This search looks for the pressure at which BaSrTi2O6 (Fm-3m) reaches a mean nearest-neighbour distance of 2.1178 Å, within 0.0010 Å. I ran the calculations with rigid-ion Morse in LAMMPS. The available settings are limited to 0, 2.5, 5 and 7.5 GPa, and I have no runs at any other value.

At 0 GPa, the first result was 2.1465 Å. The value so far is too high. Since pressure usually brings the atoms closer together, I moved to 2.5 GPa, which gave 2.1360 Å. From a straight line through the last two runs I expected the target near 6.8 GPa. The run at 7.5 GPa, the nearest setting, gave 2.1172 Å. The result lies within the tolerance of the target, so no further runs are needed.

All of the runs above are summarized in the following table, in chronological order.

| pressure (GPa) | mean nearest-neighbour distance (Å) |
|---|---|
| 0 | 2.1465 |
| 2.5 | 2.1360 |
| 7.5 | 2.1172 |